Screening of crystals of space group Cm by transverse speed of sound

Among 14 crystals of space group Cm, a crystal with a transverse speed of sound of 3.854 km/s, to within 0.090 km/s, was sought. Candidates were calculated one after another with PBE, using the unnamed plane-wave code.

Earlier calculations had already provided the volume per atom for each candidate, as shown below.

```
candidate      volume per atom (Å³)
SiGe2Sn                       25.80
ScAl2GaIn2N6                  13.16
Al3In3Bi3As2P                 30.75
Ag4GeCS6                      24.25
Mg2ZnCdO4                     13.31
AlGa3SbAs2P                   24.42
GaInP2                        23.52
Al4In2As5P                    24.81
HfGe2SnO8                     12.54
AlGa5N6                       11.57
YAlGa4N6                      12.50
ScAlGa2N4                      9.89
YInB2N4                       12.84
Al2Ga3InN6                    12.03
```

For crystals of space group Cm, previous results indicated that the volume per atom and the transverse speed of sound mostly moved in opposite directions, those with a larger volume per atom having a lower transverse speed of sound. This informed the selection. The first calculation, for ScAlGa2N4, yielded 4.774 km/s. The value lay above the target, so the search moved to a larger volume per atom. For Mg2ZnCdO4, with 13.31 Å³, the calculation gave 2.808 km/s. A linear estimate based on the last two results gave a volume per atom of about 11.49 Å³. The candidate AlGa5N6, with 11.57 Å³, was closest and resulted in 4.401 km/s. A straight line through the last two results put the target at a volume per atom of about 12.17 Å³. Of the candidates left, Al2Ga3InN6 came nearest, at 12.03 Å³, and it gave 4.238 km/s. To lower the result, a candidate with a larger volume per atom was selected, namely ScAl2GaIn2N6 (13.16 Å³). It gave 3.670 km/s. As the value fell short of the target, the next candidate was YAlGa4N6, whose volume per atom was smaller at 12.50 Å³. The result was 3.828 km/s. The crystal was therefore the one sought, and the search concluded.